## Setting share of Y replaced by Sc to reach a chosen mean nearest-neighbour distance in YSb (rock salt)

This brief records a search for the share of Y replaced by Sc that brings the mean nearest-neighbour distance of YSb (rock salt) to 3.022 Å, to within 0.008 Å, using PBEsol as implemented in VASP. Only the settings 0, 25, 50, 75 and 100 % are accessible to the calculations.

At 50 %, the initial calculation yields 2.989 Å. A second run is needed to find the direction, the first value being too low. It is made at 100 % and gives 2.905 Å. The straight line through the previous two results meets the target at about 30 %. Taking the nearest available setting, 25 %, the value obtained is 3.026 Å. This meets the target within the tolerance. The search concludes after three runs.

All runs are summarised in the following table in chronological order.

| share replaced (%) | mean nearest-neighbour distance (Å) |
|---|---|
| 50 | 2.989 |
| 100 | 2.905 |
| 25 | 3.026 |